At what pressure does Si3N4 (Fd-3m) reach a band gap of 4.773 eV, to within 0.004 eV? Calculations with mBJ in VASP 6.6.1 answer this. The geometries used here come from an earlier relaxation with PBEsol. We can run calculations at 0, 1.5, 3, 4.5 and 6 GPa and at no other settings.

We start at 0 GPa, which gives 4.718 eV. With the first run at the end of the available range and its result too low, the search can only move one way. Next is 3 GPa, which gives 4.763 eV.

That was a move in the right direction, though not far enough, so we go on to 4.5 GPa, which gives 4.785 eV. No setting meets the tolerance. The target of 4.773 eV lies between the results for 3 GPa and 4.5 GPa, which are neighbours among the available settings, but neither is close enough. The nearer of the two is 3 GPa, at 4.763 eV. A straight line between the two results reaches the target at about 3.7 GPa.